Which biaxial strain in the (001) plane gives the target volume per atom in Si3Sn2 (Cm)

Aim: find the biaxial strain in the (001) plane at which Si3Sn2 (Cm) has a volume per atom of 25.90 Å³, within 0.04 Å³. Method: PBEsol, run in VASP 6.6.1. The available settings are -1, 0, +1 and +2 %, and no others.

The search begins at 0 %, which gives 25.31 Å³. +2 % is tried next because the value so far is too low and stretching a crystal usually gives it more volume. The result is 25.91 Å³.

This lies close enough to the target of 25.90 Å³, and the search stops after two runs. An interpolation between the runs gives about +1.97 % for exactly 25.90 Å³.